Target: a density of 6.9 g/cm³, within 0.1 g/cm³. Candidates: 11 crystals of space group Fm-3m. Method: LDA in VASP, one candidate per run. The mean atomic mass of every candidate is already known and is listed below.

```
candidate  mean atomic mass (u)
Ba2ZrSnO6                    58
VW3                         151
TaPb2BiO6                    90
Ba2TaBiO6                    76
BaLaFe2O6                    48
Ba2TaAsO6                    63
TiSn2BiO6                    59
Ba2TaSbO6                    67
SrZr2PbO6                    57
AlRu3                        83
Cs2NaScF6                    45
```

The search is guided by earlier results for crystals of space group Fm-3m, in which a higher mean atomic mass mostly came with a higher density.

1. For TaPb2BiO6, the first candidate, the density is 9.9 g/cm³.
2. Too high. A crystal with a lower mean atomic mass is chosen, Ba2TaAsO6 (63 u), and gives 7.6 g/cm³.
3. A straight line through the last two results puts the target at a mean atomic mass of about 55 u. Of the remaining candidates, SrZr2PbO6 comes nearest (57 u) and gives 6.9 g/cm³.

With this result inside the tolerance, the crystal is identified and the search is complete after three runs.